Task: find the share of Zn replaced by Mg at which the Poisson's ratio of Zn4TeS3 (Amm2) reaches 0.3337, within 0.0008. Calculations with MACE-MPA-0 in MACE 0.3.16. Runs are available only at 25, 50, 75 and 100 %.

First run at 50 % gives 0.3362.

High by more than the tolerance. Second point at 25 %: 0.3342. This is within the tolerance around the target of 0.3337, so the search ends here after two runs.